**Identification of a crystal with a given elastic constant C11 among crystals of space group R3m**

The aim was to identify, among 13 crystals of space group R3m, a crystal whose elastic constant C11 equals 71 GPa to within 10 GPa. Calculations at the MACE-MPA-0 level were run with MACE for one candidate at a time. The volume per atom of each candidate is known from earlier calculations and is listed below.

```
candidate     volume per atom (Å³)
Co3Ag3Sn2                   16.402
GeSnTeS                     27.429
ScInCdO4                    14.217
Al3Ga2As3P2                 22.363
YInSeO                      23.462
TaVSiC                      13.011
Co2Ni2RuSi10                13.537
Mg2Zn2SnO5                  13.505
GaIn4P5                     25.610
GdAgS2                      26.618
CdCuO2                      14.236
WSiC2                       11.499
ZrTi2NbN4                   10.574
```

Since, for crystals of space group R3m, a larger volume per atom has mostly been accompanied by a lower elastic constant C11 in earlier results, candidates are chosen with this in view.

1. The calculations began with Co2Ni2RuSi10, whose elastic constant C11 came out as 232 GPa.
2. A result above the target was obtained, so Al3Ga2As3P2 was selected, having a larger volume per atom of 22.363 Å³. The calculation gave 142 GPa.
3. The value exceeds the target. Accordingly, GaIn4P5, whose volume per atom is larger at 25.610 Å³, was calculated next and yielded 113 GPa.
4. Since the last result was too high, a candidate with a larger volume per atom was taken. For GeSnTeS (27.429 Å³), 67 GPa was obtained.

The target of 71 GPa is thus met within the tolerance, and the search is concluded after four runs.